## Screening crystals that contain zinc by transverse speed of sound

This entry identifies which of 12 crystals that contain zinc has a transverse speed of sound of 2.880 km/s, within 0.030 km/s. It calculates the transverse speed of sound for one candidate at a time with PBEsol in VASP 6.6.1. Earlier calculations give the volume per atom of each candidate, as the following table lists.

| candidate | volume per atom (Å³) |
|---|---|
| Zn4TeSe3 (P-43m) | 23.8 |
| ZnAlAsSe (R3m) | 22.6 |
| ZnSnO3 (R32) | 11.4 |
| ZnCd2Se3 (I-4m2) | 26.2 |
| VZnO3 (Cmcm) | 13.9 |
| ZnCdF4 (Cmmm) | 13.5 |
| ZnCoRuGe (F-43m) | 12.3 |
| MgZnSn2O6 (R3) | 11.4 |
| ZnBe3Te4 (P-43m) | 23.5 |
| Zn2SO (P-4m2) | 15.2 |
| Zn3CdO4 (Pmm2) | 12.8 |
| ZnCdC2N4 (P-3m1) | 11.8 |

The search relies on a trend from earlier results for crystals that contain zinc: where the volume per atom is larger, the transverse speed of sound is mostly lower.

ZnBe3Te4 comes first and gives 2.565 km/s.

Since the value lies below the target, the search picks ZnAlAsSe, whose volume per atom of 22.6 Å³ is smaller. It gives 2.753 km/s.

That is too low, so the next candidate has a smaller volume per atom: Zn2SO, with a volume per atom of 15.2 Å³. It gives 2.674 km/s.

With Zn2SO, the result drifts away from the target, so the rule based on the volume per atom does not hold here. Since the value lies below the target, the search picks ZnCoRuGe, whose volume per atom of 12.3 Å³ is smaller. It gives 2.904 km/s.

This matches the target of 2.880 km/s, and the search ends after four runs.